Picking a crystal with a set density from crystals that contain silicon

Calculations with r2SCAN, run in GPAW 26.7.0, are made one candidate at a time to find which of 13 crystals that contain silicon reaches a density of 8.00 g/cm³, within 0.20 g/cm³. The candidates and their known values of the mean atomic mass are given below.

```
candidate         mean atomic mass (u)
TiPt3Si4 (Pm)                     93.2
Rh3Si2Se2 (R-3m)                  74.7
Co3PtSi8 (Cmmm)                   49.7
CdSiP2 (I-42d)                    50.6
SnGeSiC (Pmm2)                    57.9
Zr2Si2SO7 (Cm)                    31.9
TaNbSiC (R3m)                     78.5
VW2Si4Ge2 (C2/m)                  75.1
Hf2ZnSi (P4/mmm)                 112.6
HfSiSe (P4/nmm)                   95.2
Co2Si (P6_3/mmc)                  48.7
Si2Ge4SnPb (I-4)                  84.1
Si3GeC2N8 (Pm)                    20.9
```

The choice here is guided by earlier results for crystals that contain silicon: a higher mean atomic mass mostly comes with a higher density. First in line is Rh3Si2Se2, with a calculated value of 7.60 g/cm³. Too low. A higher mean atomic mass should help, so TaNbSiC (78.5 u) comes next and yields 9.24 g/cm³. This is too high, so a crystal with a lower mean atomic mass is tried next: VW2Si4Ge2, whose mean atomic mass is 75.1 u. It gives 9.06 g/cm³. The search ends here without a match. From the results so far and the rule that guided the search, the wanted crystal should have a mean atomic mass between 74.7 u and 75.1 u, but none of the untried candidates falls in that range. The closest result came from Rh3Si2Se2, at 7.60 g/cm³.